We search 11 films that contain yttrium for an ionisation energy of 3.54 eV, allowing 0.10 eV. One candidate at a time is calculated with LDA in SIESTA 5.4.2. Before these calculations, all structures were relaxed with a different method, PBEsol.

Earlier calculations give the band gap of each candidate:

```
candidate,crystal structure,film,band gap (eV)
Y2Ni2BiSb(11-20),R3m,4.5 Å,0.5
YScO3(100),C2/m,11.6 Å,3.6
YScInN3(010),Imm2,9.4 Å,1.1
YNbO4(001),P2/c,5.3 Å,4.1
YSc2InN4(100),I-4m2,11.5 Å,1.0
YAgTe2(100),P-42_1m,6.9 Å,1.3
YScN2(010),C2/m,5.0 Å,0.2
Y2ScInN4(11-20),R3m,5.0 Å,0.6
YInTeSe(11-20),R3m,8.4 Å,0.9
YAlO3(11-20),R-3c,7.9 Å,4.0
YCuTe2(11-20),P3m1,8.6 Å,1.1
```

For films that contain yttrium, earlier results link band gap and ionisation energy: where the band gap is larger, the ionisation energy is mostly higher. This trend guides the choice.

First comes YCuTe2(11-20), whose ionisation energy is 4.73 eV.

The result is too high. With a smaller band gap of 0.2 eV, YScN2(010) is next and gives 2.96 eV.

Linear estimate for the band gap: about 0.5 eV. The nearest remaining candidate, Y2Ni2BiSb(11-20) at 0.5 eV, gives 3.45 eV.

This crystal is the one sought, and the search ends.